Among 13 crystals of space group Immm, I search for a transverse speed of sound of 2.893 km/s within 0.100 km/s, using PBEsol in VASP 6.6.1 for one candidate after another. I list below the mean nearest-neighbour distance of each candidate, as known from earlier calculations.

<table>
<tr><th>candidate</th><th>mean nearest-neighbour distance (Å)</th></tr>
<tr><td>HfSiSn2O8</td><td>1.910</td></tr>
<tr><td>K2PdO2</td><td>2.258</td></tr>
<tr><td>Na9Sb2P</td><td>3.028</td></tr>
<tr><td>Pt2Mo</td><td>2.715</td></tr>
<tr><td>Y2AlN3</td><td>2.226</td></tr>
<tr><td>Sc3In2N5</td><td>2.246</td></tr>
<tr><td>Hf3SnO8</td><td>2.071</td></tr>
<tr><td>Cs2PtS2</td><td>2.811</td></tr>
<tr><td>W3SnO8</td><td>1.998</td></tr>
<tr><td>Rb6TeSe2</td><td>3.471</td></tr>
<tr><td>Mg5Se4S</td><td>2.672</td></tr>
<tr><td>Hf2GeSnO8</td><td>1.973</td></tr>
<tr><td>VPd2</td><td>2.662</td></tr>
</table>

Earlier results for crystals of space group Immm show that those with a larger mean nearest-neighbour distance mostly have a lower transverse speed of sound. I used this to choose among the candidates. Starting with Mg5Se4S, I obtain a transverse speed of sound of 3.412 km/s. Too high, so next comes Na9Sb2P with a larger mean nearest-neighbour distance of 3.028 Å, giving 2.212 km/s. From a straight line through the last two points, the target should lie at a mean nearest-neighbour distance of about 2.826 Å. Among the remaining crystals, Cs2PtS2 at 2.811 Å is closest. It gives 1.680 km/s. Contrary to the rule of thumb, Cs2PtS2 took the value further from the target. The mean nearest-neighbour distance clearly does not decide everything, and I go on. To bring the value up, I pick Pt2Mo, with a smaller mean nearest-neighbour distance (2.715 Å), and get 2.938 km/s. With this result, the search is complete. This is the crystal I was after.